Which of 10 crystals of space group I-42m has a band gap of 0.9 eV, within 0.2 eV? The band gap is calculated for one candidate at a time, with r2SCAN+SOC in the unnamed plane-wave code. Earlier calculations give the volume per atom of each candidate. The table below lists them.

| candidate | volume per atom (Å³) |
|---|---|
| CaRu4Sn6 | 21.22 |
| Hf3TiO8 | 10.89 |
| Th4As3PTe4 | 27.39 |
| Cu2HgGeS4 | 19.83 |
| Cu2ZnSnSe4 | 23.10 |
| Hf3SnO8 | 11.21 |
| HfZnCu2Se4 | 22.92 |
| VAg3O4 | 15.16 |
| CdAg2SiTe4 | 31.59 |
| Th4AsP3Te4 | 26.89 |

In crystals of space group I-42m, the volume per atom and the band gap mostly move in opposite directions, as earlier results show. Those with a larger volume per atom thus tend to have a smaller band gap. This guided the search.

The first calculation, for Cu2ZnSnSe4, gives 0.0 eV. The value is too low. The search moves to a smaller volume per atom. Cu2HgGeS4, with 19.83 Å³, gives 0.3 eV. A straight line through the last two results puts the target at a volume per atom of about 13.29 Å³. Of the remaining candidates, VAg3O4 comes nearest, with 15.16 Å³. It gives 0.8 eV. This crystal is the one sought. The search needed three runs in total.